To find which of 11 films with (001) faces had a surface energy of 2.65 J/m² (tolerance 0.10 J/m²), I calculated the surface energy candidate by candidate using VASP with PBE. Earlier calculations had given the mean nearest-neighbour distance for every candidate, listed below.

| candidate | crystal structure | film | mean nearest-neighbour distance (Å) |
|---|---|---|---|
| SnSe(001) | rock salt | 12.1 Å | 2.77 |
| MnB(001) | Pnma | 6.2 Å | 1.92 |
| MoSBr(001) | F-43m | 10.1 Å | 2.47 |
| NaSb(001) | P2_1/c | 11.2 Å | 3.06 |
| TaB(001) | rock salt | 18.4 Å | 2.27 |
| ZrTi2N3(001) | Immm | 18.6 Å | 2.12 |
| PtRuSiGe(001) | P2_1 | 14.7 Å | 2.50 |
| PdTe2(001) | Pa-3 | 6.6 Å | 2.72 |
| Hf2Cu(001) | I4/mmm | 11.2 Å | 2.80 |
| PbS(001) | rock salt | 5.9 Å | 2.70 |
| CaSi(001) | Cmcm | 9.7 Å | 2.75 |

In earlier results for films with (001) faces, the surface energy was mostly lower when the mean nearest-neighbour distance was larger, which I used to pick the next candidate.

The search began with CaSi(001), for which I got 0.78 J/m². Too low, so I moved to a smaller mean nearest-neighbour distance and tried TaB(001), whose mean nearest-neighbour distance is 2.27 Å. The result was 2.18 J/m². Joining the last two results with a straight line gave about 2.11 Å for the mean nearest-neighbour distance needed. I picked ZrTi2N3(001) (2.12 Å), the nearest one left, and got 2.72 J/m². Since that was close enough to 2.65 J/m², this crystal was the one sought.